# Selection by lattice parameter a among crystals with the zinc-blende structure

This entry records a search among 13 crystals with the zinc-blende structure for one with a lattice parameter a of 6.10 Å, to within 0.07 Å. Candidates are calculated one after another using r2SCAN+rVV10 in the unnamed code. The following table gives the known mean atomic mass of each candidate.

```
candidate  mean atomic mass (u)
SiC                        20.0
PtGe                      133.9
HgSe                      139.8
InGe                       93.7
ZrC                        51.6
GeC                        42.3
SnC                        65.4
SiGe                       50.4
GaP                        50.3
AlN                        20.5
BiI                       167.9
ScN                        29.5
ZnO                        40.7
```

For crystals with the zinc-blende structure, previous results indicate that the lattice parameter a is mostly larger when the mean atomic mass is higher. This is used to order the candidates.

The first calculation, for GeC, yielded 4.56 Å.

The value lies below the target. The next calculation was for PtGe, which has a higher mean atomic mass (133.9 u), and the result was 5.54 Å.

The result falls short of the target. The next candidate is therefore BiI, whose mean atomic mass is higher at 167.9 u. Its result was 7.44 Å.

Drawing a straight line through the previous two results pointed to a mean atomic mass of about 143.9 u. Among those left, HgSe (139.8 u) was closest. Its result was 6.15 Å.

This identifies the crystal in question, and no further candidates were examined.